From a pool of 9 crystals of four elements, one candidate at a time is calculated with PBEsol in the unnamed plane-wave code, with the goal of finding a maximum zone-centre phonon frequency without LO shift of 826 cm⁻¹ to within 30 cm⁻¹. Earlier calculations provide the volume per atom for every candidate, as summarised in the following table.

| candidate | volume per atom (Å³) |
|---|---|
| ZrHfSi2O8 (I-4m2) | 10.8 |
| LaZnAuBi2 (P3m1) | 28.8 |
| ScAl2B2N5 (R3m) | 9.3 |
| ZrVWC2 (R3m) | 12.0 |
| MgZnCd2S4 (Pm) | 22.7 |
| BaSrZr2O6 (Fm-3m) | 14.4 |
| GeSn4Te2S3 (R3m) | 25.6 |
| La2MgSiO6 (R-3) | 10.9 |
| Al2Ga4Sb3P3 (Pm) | 24.3 |

In the case of crystals of four elements, earlier work shows that a larger volume per atom is largely associated with a lower maximum zone-centre phonon frequency without LO shift, and the search is steered accordingly. The search starts with Al2Ga4Sb3P3, yielding 401 cm⁻¹. With the value too low, a smaller volume per atom is sought, and BaSrZr2O6 (14.4 Å³) is selected. It returns 824 cm⁻¹. This crystal thus satisfies the target, and the search ends after two runs in total.